## Selection among crystals that contain nitrogen by minimum direct gap

Target: minimum direct gap = 4.656 eV ± 0.200 eV. Candidates: 10 crystals that contain nitrogen. Method: LDA in VASP 6.6.1, one candidate per run. The geometries were taken from a prior relaxation with r2SCAN. Values of mean atomic mass, already known for all candidates, are as follows.

```
candidate          mean atomic mass (u)
AlBN2 (P3m1)                      16.45
YIn4N5 (C2/m)                     61.82
Sc3InN4 (P2_1/m)                  38.21
ZnGa2SnN4 (I-42m)                 47.45
Si3Sn3N8 (R3)                     39.46
CN (Pnnm)                         13.01
Sc4GaN5 (R-3m)                    31.96
Li2CN2 (I4/mmm)                   10.78
Ga5AsP3N (Imm2)                   53.05
Al2B3P2N3 (Cm)                    19.04
```

Among crystals that contain nitrogen, a higher mean atomic mass has in earlier results mostly gone with a smaller minimum direct gap. The choice of candidates follows this rule.

1. The first run, on YIn4N5, yields 0.545 eV.
2. The value is below the target, which calls for a lower mean atomic mass. AlBN2, at 16.45 u, gives 4.504 eV.

The tolerance is met, and this crystal is the one looked for. The search took two runs.